Goal: find the pressure at which Al2GaInN4 (P-6m2) has a change in volume per atom of -4.06 % (±0.10 %). All runs used r2SCAN in the unnamed code. Runs are only available at 2, 4, 6 and 8 GPa.

First run at 2 GPa, result -1.12 %.

The value from the first run, at the edge of the available settings, is too high. That leaves one direction only, and 6 GPa gives -3.14 %.

A linear estimate from the last two runs points to about 7.8 GPa, so I ran the nearest setting, 8 GPa: -4.05 %.

This is within the tolerance, and the search is done.